Using MACE-MPA-0 in MACE, calculate the maximum zone-centre phonon frequency without LO shift of 10 crystals of three elements one by one until one comes to 1434.2 cm⁻¹ within 20.0 cm⁻¹.

Table of mean nearest-neighbour distances for the candidates, taken from earlier calculations:

```
candidate,mean nearest-neighbour distance (Å)
LuNiSb (half-Heusler),2.7090
Al4Sb3P (P-43m),2.5214
Mg4Zn3O7 (R-3m),2.1323
In3AgAu (C2),2.8814
InB3O6 (C2),1.4500
ScCoO3 (R-3c),1.9604
TaNb2P3 (Immm),2.4631
InBSb2 (R3m),2.4444
Ta6AlPt (Pm-3),2.6154
Al3In3Ni4 (P2/m),2.4714
```

For crystals of three elements, a larger mean nearest-neighbour distance has mostly gone with a lower maximum zone-centre phonon frequency without LO shift in earlier results. This guides the choice here.

The first crystal calculated is Al3In3Ni4, giving 338.3 cm⁻¹. Going to a smaller mean nearest-neighbour distance because the value is too low: ScCoO3, mean nearest-neighbour distance 1.9604 Å, result 519.5 cm⁻¹. Result below target. Next candidate InB3O6, whose mean nearest-neighbour distance of 1.4500 Å is smaller. It gives 1422.6 cm⁻¹. Match found: this is the crystal that was looked for. Search closed.